The aim is to locate the strain along [100] under uniaxial stress for which Ti2Pt2SiGe (P-4m2) has a mean nearest-neighbour distance of 2.5221 Å, accurate to 0.0010 Å, and unnamed-code calculations at the PBEsol level serve this purpose. It should be kept in mind that the available settings are limited to -3.6, -2.4, -1.2 and 0 %.

The first run, at 0 %, gives 2.5383 Å. The result so far was too high, and since stretching a crystal usually moves its atoms apart, the next run used -1.2 %, which gave 2.5293 Å.

Drawing a straight line through the last two points suggests roughly -2.2 %, so the run is made at the nearest setting, -2.4 %, which yields 2.5218 Å. This lies within the tolerance, and the search ended there.